# Volume per atom of BeO (P4_2/mnm) as a function of biaxial strain in the (100) plane

Calculations with PET-MAD-S 1.6+D3(BJ) in UPET are used to determine the biaxial strain in the (100) plane at which BeO (P4_2/mnm) has a volume per atom of 7.30 Å³, within 0.01 Å³. Calculations are available only at 0, +1, +2 and +3 %, so the question can be answered only for these settings.

For the first run, at 0 %, the value obtained is 7.01 Å³. It is known that stretching a crystal usually gives it more volume. With the current value too low, the search therefore continues at +1 %, where the result is 7.11 Å³. A straight line through the last two runs reaches the target at about +2.9 %. The nearest available setting is +3 %, which gives 7.30 Å³. With this value inside the tolerance, no further runs are needed.